Minimum direct gap of BaCa2Ti3O9 (Cmmm) as a function of biaxial strain in the (100) plane

The question is which biaxial strain in the (100) plane brings the minimum direct gap of BaCa2Ti3O9 (Cmmm) to 2.04 eV, within 0.01 eV. It is answered by PBE calculations carried out with SIESTA. Structural relaxation had been carried out beforehand with PBEsol. Runs are available at 0, +0.5, +1 and +1.5 % and at no intermediate or further settings.

Starting at 0 %, the calculated value is 2.08 eV.

The first run used a setting at one end of the available range, and the result was too high. Only settings on one side are therefore left, and +0.5 % was run next. It gave 2.04 eV.

Since this is close enough to 2.04 eV, the search is complete.